We look for the biaxial strain in the (0001) plane at which MnFeBi2O6 (R3) has an in-plane stress of 3.86 GPa, within 0.80 GPa. The runs use PBEsol in VASP 6.6.1. Runs can be carried out at -3, -1.5, +1.5 and +3 % and at no other setting.

First run: −3 %, result −8.45 GPa. The current result is too low. It is known that more stretching needs more tensile stress. The search therefore moves to −1.5 %, which yields −4.07 GPa. From the last two runs, a straight line puts the target near +1.2 %. Taking the closest setting, +1.5 %, gives 3.71 GPa. The deviation from the target 3.86 GPa is within the tolerance. The search ends here.

All runs are summarised below, in the order of execution.

```
strain (%)	in-plane stress (GPa)
-3	-8.45
-1.5	-4.07
1.5	3.71
```